Target: a Debye temperature of 508.16 K, within 10.00 K, among 13 crystals of space group P1. Candidates are calculated one at a time with MACE-MPA-0+D3(BJ) in MACE 0.3.16.

Previously calculated mean nearest-neighbour distances of the candidates are as follows.

```
candidate	mean nearest-neighbour distance (Å)
ZrSi3Ge2O12	1.675
Zn4Sn4SbP7	2.422
InAgTeS	2.576
In2CdSe3S	2.557
Na2ZnSnO4	2.147
MgZn5Hg2Te4S4	2.463
Al3Ga2InAs2P4	2.389
Al4Ga2Sb3AsP2	2.431
Al4Ga2SbAs3P2	2.401
Be2SiGeAsP3	2.184
YScSiGeO7	1.774
Cd5Hg3Te6SeS	2.717
SiGe2PbN4O2	1.775
```

Among crystals of space group P1, a larger mean nearest-neighbour distance mostly goes with a lower Debye temperature, according to earlier results. The search uses this.

1. The first candidate is Al4Ga2Sb3AsP2, with a Debye temperature of 319.81 K.
2. The value is too low. YScSiGeO7, with a smaller mean nearest-neighbour distance of 1.774 Å, comes next and gives 513.45 K.

This crystal satisfies the search for 508.16 K. Total: two runs.